### Searching over the biaxial strain in its plane for a target ionisation energy in GeSe (single layer)

For GeSe (single layer), which biaxial strain in its plane gives an ionisation energy of 4.77 eV, to within 0.03 eV? Calculations with PBE, run in GPAW, will tell us. The runs are restricted to -2, -1, 0, +1 and +2 %, and no other settings can be used.

A first run at 0 % yields 4.50 eV.
Since the value is too low and one run cannot indicate the direction, we try +2 % next. This gives 4.78 eV.
This result is close enough to the target, so no further runs are needed.